# Which of the crystals of space group Fm-3m has the wanted formation energy

The task was to find a crystal with a formation energy of -1.6484 eV/atom, within 0.1000 eV/atom, among 14 crystals of space group Fm-3m. Calculations used SevenNet-l3i5 in SevenNet, one crystal after another. The mean atomic mass was already known for every candidate. It is listed below.

```
candidate  mean atomic mass (u)
BiF3                         66
SrHfPb2O6                    78
TiSnPb2O6                    68
Ti2GeSnO6                    38
Ba2YTaO6                     64
Sr3Ga                        83
K2ReBr6                      83
MgSn2TeO6                    49
KLaTi2O6                     37
Tl3IrF6                      92
BaBiO3                       79
Tl2SnI6                     143
NbW3                        161
Sr2ZnReO6                    52
```

Among crystals of space group Fm-3m, a higher mean atomic mass had mostly gone with a higher formation energy in earlier results. We used this to choose.

1. We started with BiF3. It gave -2.2263 eV/atom.
2. Too low. The next candidate needed a higher mean atomic mass. Tl3IrF6 had 92 u and gave -1.6603 eV/atom.

This crystal met the target of -1.6484 eV/atom. The search ended.